The question was at which biaxial strain in the (11-20) plane the strain normal to the plane of WMo6C7 (P-6m2) would reach 0.6 %, within 0.1 %, and we answered it with PBEsol calculations in VASP. Only the settings -1.6, -0.8, +0.8 and +1.6 % are admissible for the calculations.

At +1.6 %, the starting point, the calculation gave -0.9 %. At this point the value was too low. We knew that a crystal that is stretched in a plane usually gets thinner across it, so we moved to +0.8 %, which gave -0.5 %. The linear estimate from the last two runs put the target at about -1.40 %, so we went to -1.6 %, the nearest available setting. That gave 1.1 %. Joining the last two results with a straight line pointed to about -0.85 % for the target. The run at -0.8 %, the nearest available setting, gave 0.5 %. That fell inside the tolerance, and we were done after four runs.